Na3SbS4 (I-43m): setting the volume per atom by strain along [111] under uniaxial stress

Search log for Na3SbS4 (I-43m): which strain along [111] under uniaxial stress gives a volume per atom of 22.122 Å³, with a tolerance of 0.008 Å³? Each point is a MACE-MPA-0+D3(BJ) calculation in MACE 0.3.16. We can run at -2, -1, 0, +1 and +2 %, with nothing in between.

Starting point 0 % yields 22.213 Å³.
Result too high at this point. It is known that stretching a crystal usually gives it more volume. Following that, -2 % was tried and gave 22.123 Å³.
This meets the tolerance. Search finished.